# Search for a target ionisation energy among films that contain antimony

The question was which of 16 films that contain antimony had an ionisation energy of 5.161 eV, within 0.040 eV. I calculated the ionisation energy for one candidate at a time with HSE06 in VASP 6.6.1. I used structures that had been relaxed beforehand with PBE. The band gap of each candidate was already known from earlier calculations:

| candidate | crystal structure | film | band gap (eV) |
|---|---|---|---|
| ZnSnSb2(110) | I-42d | 9.0 Å | 0.596 |
| In3SbAsP(100) | Imm2 | 11.1 Å | 1.041 |
| Ga3SbAs2(11-20) | P3m1 | 8.4 Å | 1.489 |
| In6BiSb3As2(11-20) | – | 7 Å, As at the surface | 0.800 |
| GaIn2Sb3(100) | I-4m2 | 4.6 Å | 1.338 |
| CdSbS2Cl(001) | Pnma | 19.2 Å | 1.638 |
| Al5SbAs3P(010) | Imm2 | 6.1 Å | 0.427 |
| Al2SbP(110) | – | 8 Å, Sb at the surface | 0.764 |
| AlGaIn2Sb4(010) | Cm | 11.4 Å | 1.177 |
| AlGaSbAs(11-20) | P3m1 | 4.2 Å | 2.296 |
| Sb2Te2Se(010) | Cm | 8.4 Å | 1.429 |
| GaSb(10-10) | wurtzite | 15.2 Å | 1.039 |
| Al2GaSb3(11-20) | P3m1 | 6.6 Å | 0.606 |
| Al3SbAs2(100) | I-4m2 | 8.3 Å | 1.488 |
| Al2SbAs(11-20) | R3m | 10.6 Å | 1.145 |
| AlGa2SbP2(11-20) | P3m1 | 4.1 Å | 2.510 |

For films that contain antimony, a larger band gap had mostly gone with a higher ionisation energy in earlier results. I chose candidates with that in mind. The first candidate was AlGaSbAs(11-20), and its ionisation energy came out as 5.839 eV. Since the value was too high, I went for AlGaIn2Sb4(010), with a smaller band gap of 1.177 eV. It came out at 5.017 eV. A linear estimate from the previous two results put the target at a band gap near 1.373 eV. Next was GaIn2Sb3(100), whose band gap of 1.338 eV was the closest left, and it came out at 5.185 eV. The answer was GaIn2Sb3(100), at 5.185 eV against a target of 5.161 eV, found after three runs.